We determine the biaxial strain in its plane for which the maximum zone-centre phonon frequency without LO shift of SnSe2 (single layer) equals 251 cm⁻¹ within 1 cm⁻¹, and we do so by running PBEsol calculations in VASP. We can only run the calculations at -1.5, 0, +1.5 and +3 %.

We begin with a run at 0 %, which gives 259 cm⁻¹.

We are above the target but cannot yet tell which way to go, so we run at +1.5 % as well. This gives 252 cm⁻¹. The search stops here, with two runs in total, because this value matches 251 cm⁻¹ closely enough.